# Biaxial strain in the (0001) plane and the volume per atom of WMo7N8 (P3m1)

The target is a volume per atom of 9.51 Å³ for WMo7N8 (P3m1), within 0.03 Å³. To find the biaxial strain in the (0001) plane that gives it, runs with PBE in Quantum ESPRESSO were made. Runs are restricted to -4.5, -3, -1.5 and 0 %, and no intermediate settings can be computed.

The search begins at 0 %, which gives 10.12 Å³. So far the value is too high. Since stretching a crystal usually gives it more volume, the next setting lies on the side that corrects this, and −1.5 % gives 9.91 Å³.

Drawing a straight line through the last two results puts the target near −4.4 %, so the next run is at −4.5 %. It gives 9.52 Å³. With 9.52 Å³ at −4.5 %, the target of 9.51 Å³ is met after three runs.